### Finding a crystal with a set formation energy among crystals that contain rhenium

Our task is to find, among 14 crystals that contain rhenium, a crystal whose formation energy is −0.9043 eV/atom, within 0.0300 eV/atom. Each candidate is calculated in turn with PBE+D3(BJ), using VASP.

For each candidate, the table lists the volume per atom from earlier calculations.

| candidate | structure | volume per atom (Å³) |
|---|---|---|
| NbV2ReS8 | P3m1 | 17.06 |
| ReSnTeO8 | P3m1 | 17.34 |
| HfReSe4 | P2/m | 20.87 |
| NbReMo2S8 | P3m1 | 17.50 |
| TiReTeS3 | P3m1 | 19.66 |
| ReMoSeS3 | Pm | 17.60 |
| ReMoTe3S | P3m1 | 21.64 |
| Re4Se3S5 | Pm | 18.30 |
| PtReS4 | P2/m | 17.42 |
| ZrReSe4 | P-6m2 | 21.96 |
| Re4Te3Se5 | P3m1 | 20.94 |
| ReWSnSe6 | Cm | 21.40 |
| ReW3Se2S6 | P3m1 | 17.97 |
| Re2SeS3 | P-3m1 | 17.33 |

To choose the next candidate, we use a trend seen in earlier results for crystals that contain rhenium: where the volume per atom is larger, the formation energy is mostly higher as well. The first candidate is ReMoTe3S, and its formation energy comes out as −0.1764 eV/atom. Too high, then, and so the next candidate should have a smaller volume per atom. We take NbReMo2S8 (17.50 Å³) and find −0.8875 eV/atom. This value is within the tolerance, so this crystal is the one we wanted.